The task: find, among 12 elemental crystals, a crystal whose shear modulus equals 66.2 GPa to within 8.0 GPa. LDA calculations in the unnamed plane-wave code handle one candidate at a time.

For each candidate, the table gives the volume per atom known from earlier calculations.

```
candidate	volume per atom (Å³)
Al (fcc)	15.800
Cu (fcc)	10.893
Au (fcc)	16.564
Rh (fcc)	13.226
Al (P6_3/mmc)	15.869
Se (P3_221)	23.012
Ru (fcc)	13.144
Al (hcp)	15.935
Pd (fcc)	14.158
Si (diamond)	19.705
S (P3_221)	21.134
Ir (fcc)	13.835
```

To choose candidates, we use a trend from earlier results: among elemental crystals, a larger volume per atom mostly comes with a lower shear modulus.

Ir comes first. Its shear modulus is 251.9 GPa.

The result exceeds the target. Next comes Se, whose volume per atom is larger at 23.012 Å³, and it yields 24.8 GPa.

Fitting a straight line to the last two results places the target at a volume per atom of about 21.339 Å³. S, at 21.134 Å³, is the closest of those left, and its result is 11.3 GPa.

Contrary to the rule, S lands further from the target, so other factors besides the volume per atom matter. We continue. We need a smaller volume per atom and take Si, with 19.705 Å³. It returns 63.2 GPa.

This meets the target 66.2 GPa, so this crystal is the one we look for. The search ends after four runs.